## Identification of a crystal of prescribed lattice parameter a among crystals of space group P3m1 that contain carbon

The question is which of 13 crystals of space group P3m1 that contain carbon has a lattice parameter a of 3.3585 Å, within 0.0300 Å. Candidates were calculated one after another with r2SCAN+rVV10 using VASP 6.6.1.

The mean atomic mass of each candidate is already known and is listed below.

```
candidate    mean atomic mass (u)
ZrSi2C3                        31
TaSi2C3                        46
Ta2W3CN4                       98
TaSnPbC                       130
HfTiNb2C2N2                    58
TiTaNb2C2                      73
TiPbC2                         70
SiPb3C2                       112
Ge5SnC2                        63
SiGe3C2                        45
GePbC2                         76
SiGe2C                         46
SiSn3C2                        68
```

The selection was guided by earlier results for crystals of space group P3m1 that contain carbon, in which a higher mean atomic mass is mostly accompanied by a larger lattice parameter a. First, Ta2W3CN4 was calculated, yielding a lattice parameter a of 2.9024 Å. This result is too low, so a candidate with a higher mean atomic mass was taken next: TaSnPbC, with a mean atomic mass of 130 u. It gave 3.3471 Å. With this, the sought crystal was found after two runs in total.